## Reaching a set lattice parameter c in Li2NbBiO6 (R-3) by varying the pressure

I looked for the pressure at which the lattice parameter c of Li2NbBiO6 (R-3) hits 14.3426 Å (tolerance 0.0100 Å), using PET-OMat-S in UPET. Runs are only available at 0, 2, 4, 6 and 8 GPa.

A first run at 0 GPa gives 14.5273 Å. Pressure usually shortens the lattice parameters. With the current value too high, that points to 4 GPa, and the run there gives 14.4058 Å. A straight line through the last two runs reaches the target at about 6.1 GPa. The nearest available setting is 6 GPa, which gives 14.3837 Å. The last two runs, joined by a straight line, put the target near 9.7 GPa. The closest available, 8 GPa, gives 14.3200 Å. 6 GPa and 8 GPa sit next to each other and their results straddle 14.3426 Å, but both fall outside the tolerance. The nearer one is 8 GPa, at 14.3200 Å. A linear estimate between them gives roughly 7.3 GPa.